This search looks for the biaxial strain in the (001) plane at which the band gap of HfSnO4 (Cmmm) comes to 2.207 eV, within 0.020 eV, using PBE in FLEUR. A relaxation with PBEsol precedes these calculations and supplies the crystal structures. For this question, the workflow performs runs at 0, +1, +2 and +3 % and at no intermediate setting.

We start at 0 % and obtain 2.420 eV. Because the first run already sits at an extreme setting and its value is too high, the search can only move in one direction. The next run takes +1 % and yields 2.334 eV. The last step moved in the right direction but not far enough, so the next run goes further, to +2 %. It gives 2.248 eV. We keep the direction and extend the step to +3 %. The result is 2.162 eV. The target of 2.207 eV lies between the results for +2 % and +3 %, which are neighbouring settings, but neither result falls within the tolerance. The closest is +2 %, with 2.248 eV. A straight line between the two results reaches the target at about +2.5 %.

For reference, the following table lists the runs described above in chronological order.

```
strain (%)  band gap (eV)
0                   2.420
1                   2.334
2                   2.248
3                   2.162
```